The task is to find the biaxial strain in the (0001) plane that gives TiHgB2O6 (R-3) a volume per atom of 10.305 Å³. The result may differ from the target by 0.010 Å³. Each run uses PBEsol in VASP 6.6.1. The available settings are limited to -1.5, -0.75, 0, +0.75 and +1.5 %.

A first calculation at 0 % yields 10.388 Å³. The last value was too high. It is known that stretching a crystal usually gives it more volume. We therefore try -0.75 %. With this setting the result is 10.342 Å³. The last two runs define a straight line. That line meets the target at about -1.35 %. The next run is at the nearest available setting, -1.5 %, and gives 10.301 Å³. This value is close enough to 10.305 Å³. The search ends after three runs.